Calculations with SCAN in GPAW are used to determine the share of Se replaced by S at which MgSe (zinc blende) has a volume per atom of 23.2 Å³, to within 0.3 Å³. It should be kept in mind that the calculations were restricted to 0, 25, 50 and 100 %.

At 50 %, the initial run returns 24.3 Å³. As the result is too high and the direction of change is not yet known, a second calculation at 100 % follows, giving 22.6 Å³. No available setting meets the target of 23.2 Å³ within the tolerance. The results for the neighbouring settings 50 % and 100 % bracket it, but both miss. Of the two, 100 % comes closest, giving 22.6 Å³, and linear interpolation places the target at roughly 82 %.